At which biaxial strain in the (0001) plane does GaInSb2 (R3m) attain a volume per atom of 31.78 Å³, within 0.09 Å³? PBEsol calculations in VASP 6.6.1 address this. The accessible settings are limited to -2, -1, 0, +1 and +2 %.

The first run, at 0 %, gives 31.60 Å³. At this stage the result is too low. It is known that stretching a crystal usually gives it more volume. The search therefore moves to +1 %, which yields 32.04 Å³. Between the adjacent settings 0 % and +1 %, the results enclose the target of 31.78 Å³. Neither lies within the tolerance, however. The best available setting is 0 %, giving 31.60 Å³. A linear estimate puts the target at roughly +0.4 %.